At which share of Y replaced by Sc does the bulk modulus of YCu (CsCl type) reach 72.8 GPa, within 0.9 GPa? We answer this with PET-OMAD-S calculations in UPET. The choice of settings is limited to 0, 25, 50, 75 and 100 %.

At 100 %, the first calculation yields 90.3 GPa. The first result, taken at an end of the range, was too high. This leaves only one direction open. Running with 75 % gives 85.4 GPa. Fitting a straight line to the last two results puts the target near 11 %. The run at 0 %, the nearest setting, gives 72.4 GPa. The value is close enough to the target, so the search ends after three runs.

For reference, the runs described so far appear below in the order they were made.

```json
[
  {"share replaced (%)": 100, "bulk modulus (GPa)": 90.3},
  {"share replaced (%)": 75, "bulk modulus (GPa)": 85.4},
  {"share replaced (%)": 0, "bulk modulus (GPa)": 72.4}
]
```